The objective was a longitudinal speed of sound of 5.02 km/s, within 0.07 km/s, from one of 9 crystals that contain tantalum. Candidates were calculated one after another in the unnamed plane-wave code with PBEsol. The mean atomic mass of each candidate was already known and is listed below.

```
candidate         mean atomic mass (u)
TaNbMo (P3m1)                   123.27
TaNbN (P3m1)                     95.95
SrTaNO2 (I4/mcm)                 62.91
ScTaPb2O6 (Amm2)                 73.63
Ta2WN3 (P-6)                     97.96
TiTaAl2 (P4/mmm)                 70.70
TiTaVC3 (Imm2)                   52.63
Y2TaNbO8 (C2)                    48.30
TiTaIr2 (P4/mmm)                153.31
```

Earlier results for crystals that contain tantalum showed that those with a higher mean atomic mass mostly had a lower longitudinal speed of sound. This trend was used to choose the next candidate. Run one was done for TaNbN and gave 6.10 km/s. Too high. The next candidate, TaNbMo, had a higher mean atomic mass (123.27 u) and gave 4.99 km/s. This crystal satisfied the criterion, and the search was closed.